Calculations with PBEsol in Quantum ESPRESSO are used to find the pressure at which the change in volume per atom of CsCl (CsCl type) comes to -6.64 %, allowing a deviation of 0.60 %. It should be understood that results can be obtained solely at 1.5, 3, 4.5 and 6 GPa.

The search begins at 6 GPa, where the value obtained is -17.65 %.

The next run uses 3 GPa and gives -11.16 %. It was chosen because the first run, at a setting at one end of the range, had given a value that was too low, which left only settings on one side.

According to a straight line through the last two points, the target lies at about 0.9 GPa. Of the available settings, 1.5 GPa is nearest. It yields -6.54 %.

The deviation from the target is within the tolerance, and the search ends here.

All runs discussed in this entry are summarised in the table below, in chronological order.

```
pressure (GPa),change in volume (%)
6,-17.65
3,-11.16
1.5,-6.54
```